The task is to find which of 14 crystals of three elements has a mean nearest-neighbour distance of 2.71 Å, give or take 0.03 Å. Each candidate is calculated in turn with PET-OMat-S, using UPET.

Each candidate comes with a known mean atomic mass, as listed here.

```
candidate          mean atomic mass (u)
Ti2MoN3 (Immm)                     39.0
Hf3TiN4 (P2_1/m)                   79.9
BaSnS3 (P6_3/mmc)                  70.4
NbBiSe4 (Cmmm)                    103.0
Si14SnPb (P-42m)                   44.9
Hf2VC3 (P2/m)                      74.0
Ge3Sn2S5 (C2/m)                    61.6
Ga5In2N7 (I-4m2)                   48.3
NiSb2O6 (P-31m)                    44.2
Sr3GaN3 (P6_3/m)                   53.5
Al2AgS4 (I4/mmm)                   41.4
CoPdSi (Amm2)                      64.5
Fe3Co3Ni2 (P2/m)                   57.7
TlFe3Te3 (P6_3/m)                 107.8
```

In earlier results for crystals of three elements, the mean atomic mass and the mean nearest-neighbour distance have mostly risen together, so that a higher mean atomic mass meant a larger mean nearest-neighbour distance. The search follows this trend. Starting with Fe3Co3Ni2, we find a mean nearest-neighbour distance of 2.49 Å. Too low, so we move to a higher mean atomic mass. The choice is Hf2VC3, whose mean atomic mass is 74.0 u, and its result is 2.22 Å. With Hf2VC3, the value went the wrong way despite the rule of thumb. Clearly the mean atomic mass is not the only factor, and the search continues. To bring the value up toward the target, we take NbBiSe4, with a higher mean atomic mass of 103.0 u. Its result is 2.64 Å. A linear estimate from the two latest results suggests a mean atomic mass of roughly 107.8 u. Among those not yet tried, TlFe3Te3 is nearest, with 107.8 u. Its result is 2.73 Å. This is close enough to the target of 2.71 Å, so this crystal is the one the search was looking for, found after four runs.